Which of these 11 crystals of three elements has an effective electron mass of 0.67 mₑ, give or take 0.02 mₑ? We work through them one by one with PBE+D4 runs in CP2K. Below is the minimum direct gap per candidate, as found in earlier calculations.

\begin{tabular}{lr}
\hline
candidate & minimum direct gap (eV) \\
\hline
NaBiO2 (C2/c) & 0.867 \\
Zn3CdO4 (Amm2) & 0.367 \\
KAgO (I4/mmm) & 1.671 \\
Al2PN (Pmc2\_1) & 0.754 \\
MgHgS2 (P-4m2) & 1.077 \\
BaMgSe2 (R-3m) & 1.970 \\
CsAgO (I4/mmm) & 1.503 \\
Mg2PCl (P-6m2) & 0.857 \\
Al2SeS (P-6m2) & 2.301 \\
Al2SbAs (P3m1) & 0.337 \\
Bi2SeO2 (I4/mmm) & 1.486 \\
\hline
\end{tabular}

Earlier results for crystals of three elements show that those with a larger minimum direct gap mostly have a larger effective electron mass, which helps pick the next candidate.

Run 1 is Bi2SeO2, and the effective electron mass comes out as 0.16 mₑ. Too low, so we chose Al2SeS, with a larger minimum direct gap of 2.301 eV. It gives 0.81 mₑ. Linear estimate: a minimum direct gap of about 2.125 eV. The nearest remaining candidate is BaMgSe2 at 1.970 eV, which gives 0.41 mₑ. Search closed after three runs without a hit. Going by the results so far and the rule we used to steer the search, the crystal we want should have a minimum direct gap between 1.970 eV and 2.301 eV, but none of the remaining candidates falls in that window. The closest was Al2SeS, at 0.81 mₑ.